From 10 crystals that contain rhenium, a crystal with a maximum zone-centre phonon frequency without LO shift of 333.8 cm⁻¹, within 30.0 cm⁻¹, is to be found. Candidates are calculated singly with MACE-MPA-0 in MACE.

From previous calculations, the volume per atom is available for each candidate. These values are given below.

```
candidate	structure	volume per atom (Å³)
ReTcB4	C2/m	9.1
CoCuRePb	F-43m	15.1
CrReO4	Immm	10.8
Be4GaRe	F-43m	9.7
CsGaRe2O6	P4/mmm	13.8
ReWS6	P4/m	21.2
ReW3	Immm	15.7
Y3ReO8	Cmcm	12.7
VRe2Sn	Ama2	16.1
ReO3	ReO3 type	13.6
```

The choice is guided by a trend seen in earlier results for crystals that contain rhenium: as the volume per atom rises, the maximum zone-centre phonon frequency without LO shift mostly falls. First, Y3ReO8 is calculated. Its maximum zone-centre phonon frequency without LO shift is 815.9 cm⁻¹. Since the value is too high, ReWS6 is calculated next for its larger volume per atom of 21.2 Å³. The result is 339.0 cm⁻¹. This matches 333.8 cm⁻¹ within the tolerance, so the search is concluded with this crystal.